The task is to find the pressure at which Nb2Ru9Mo (P4/mmm) has a density of 11.789 g/cm³, to within 0.010 g/cm³. The calculations use PBEsol in SIESTA. Only the following settings are available for runs: 0, 2, 4 and 6 GPa.

We begin at 4 GPa and obtain 11.721 g/cm³.
Here pressure raises the density. With the value so far too low, that places the next run at 6 GPa, and the result there is 11.793 g/cm³.
Since this is within the tolerance, the search is finished after two runs.
For the exact value of 11.789 g/cm³, interpolation between the runs gives a setting of about 5.89 GPa.